At which biaxial strain in the (001) plane does YTaO4 (P2_1) have a minimum direct gap of 3.26 eV? We accept a deviation of 0.01 eV. The calculations use PBE in Quantum ESPRESSO 7.5. The structures used here come from an earlier relaxation with PBEsol, which is another method. The available settings are 0, +0.8, +1.6 and +2.4 %. No other values can be used.

At 0 %, the first run gives 3.39 eV.

The first setting was at the edge of the range. Its result is too high. The remaining settings all lie on one side of it. Next comes +1.6 %, which gives 3.26 eV. We are close enough to 3.26 eV now, so we stop. In total we made two runs.